Here we search for the biaxial strain in the (100) plane at which the mean nearest-neighbour distance of Ga2CuAgSe4 (I-4) equals 2.4611 Å to within 0.0006 Å, using HSE06 in VASP. Calculations are only available at the following settings: -0.5, 0, +0.5 and +1 %.

The starting point is 0 %, with a result of 2.4548 Å.
With the value too low at this point, the physics helps: stretching a crystal usually moves its atoms apart. Following that, the next setting is +1 %, which gave 2.4622 Å.
The runs at 0 % and +1 % fall on either side of the target, so we go to +0.5 % in between and obtain 2.4591 Å.
No available setting meets the target. The neighbouring settings +0.5 % and +1 % bracket 2.4611 Å, yet both miss the tolerance. Of the two, +1 % comes closest at 2.4622 Å, and linear interpolation puts the target at about +0.82 %.